**YS (rock salt): pressure needed for a chosen lattice parameter a**

Target: a lattice parameter a of 5.4421 Å for YS (rock salt), within 0.0020 Å, to be reached by adjusting the pressure. Runs use PBEsol in VASP. The settings open to us are limited to 0, 0.5, 1 and 2 GPa.

The first run, at 0 GPa, gives 5.4577 Å. Next run: 1 GPa, chosen because the value is too high and pressure usually shortens the lattice parameters. It gives 5.4407 Å. The search ends with this run, as the result lies within the tolerance.